Calculations with HISS in the unnamed code were made, one candidate at a time, to find which of 12 films with (11-20) faces had an ionisation energy of 8.826 eV within 0.100 eV. The crystal structures had been relaxed with HSE06 beforehand. The candidates, with their band gap from earlier calculations, were as follows.

```
candidate,crystal structure,film,band gap (eV)
Zn2Cd2SeS3(11-20),R3m,10.0 Å,3.103
La2MgHfO6(11-20),R-3,8.6 Å,5.643
ZnSiO3(11-20),R-3,7.1 Å,5.713
In2O3(11-20),R-3c,5.5 Å,3.017
SrTa2O6(11-20),P-31m,5.3 Å,6.714
SrMg2As2(11-20),P-3m1,8.8 Å,2.153
MgZn2P2(11-20),P-3m1,7.8 Å,1.936
Pb5Te3Se2(11-20),R-3m,8.9 Å,1.609
ZnAlPS(11-20),R3m,13.4 Å,2.925
La2MgMnO6(11-20),R-3,11.0 Å,3.844
CuScO2(11-20),R-3m,6.4 Å,4.160
RbGaSbH(11-20),P3m1,10.9 Å,2.111
```

Earlier results for films with (11-20) faces showed that those with a larger band gap mostly had a higher ionisation energy. This guided the choice of candidates. The search began with Zn2Cd2SeS3(11-20), which gave 6.804 eV. Since the value fell short of the target, ZnSiO3(11-20), with its larger band gap of 5.713 eV, was taken next, giving 8.790 eV. Its result matched 8.826 eV within the tolerance, which made it the crystal looked for.